**Finding the biaxial strain in the (11-20) plane that gives AlCo6Mo (P-6m2) the wanted strain normal to the plane**

This part looks for the biaxial strain in the (11-20) plane that gives AlCo6Mo (P-6m2) a strain normal to the plane of -0.9 %, within 0.2 %. All runs use SevenNet-l3i5 in SevenNet 0.13.0. Calculations are only available at the following settings: -1.6, -0.8, +0.8 and +1.6 %.

At -1.6 %, the first run gives 2.0 %. The value so far is too high. Since a crystal that is stretched in a plane usually gets thinner across it, the next setting to try is -0.8 %, which gave 1.0 %. A linear estimate based on the last two runs gives about +0.72 %. The closest available choice is +0.8 %, which yields -0.9 %. This meets the target of -0.9 % within the tolerance, so no further runs are needed.